### Finding the biaxial strain in the (001) plane that gives Al7Cu (C2/m) a target mean nearest-neighbour distance

Using PBEsol in VASP 6.6.1, we looked for the biaxial strain in the (001) plane at which the mean nearest-neighbour distance of Al7Cu (C2/m) equals 2.727 Å to within 0.003 Å. Runs are only possible at the following settings: -3.6, -2.4, -1.2 and 0 %.

At 0 %, the first calculation yields 2.751 Å.

Our current value is too high. Physics points the way here: stretching a crystal usually moves its atoms apart. Following that, we moved to -1.2 % and obtained 2.746 Å.

Since the last run approached the target without reaching it, we move on to -2.4 % and obtain 2.725 Å.

This lies within the tolerance of the target, so the search ends here, after three runs.